Calculations with PBE in SIESTA locate the strain along [001] under uniaxial stress that brings the mean nearest-neighbour distance of NiAs2 (C2/c) to 2.3294 Å, within 0.0009 Å. Results are available solely for 0, +1, +2 and +3 %.

The first run, at +1 %, gives 2.3316 Å.
The result is too high, and because stretching a crystal usually moves its atoms apart, the correction points toward 0 %. The run there gives 2.3270 Å.
No available setting reaches the target of 2.3294 Å. The neighbouring settings 0 % and +1 % give results on either side of it, but neither lies within the tolerance. The closest is +1 %, with 2.3316 Å, and a straight line between the two results reaches the target at about +0.5 %.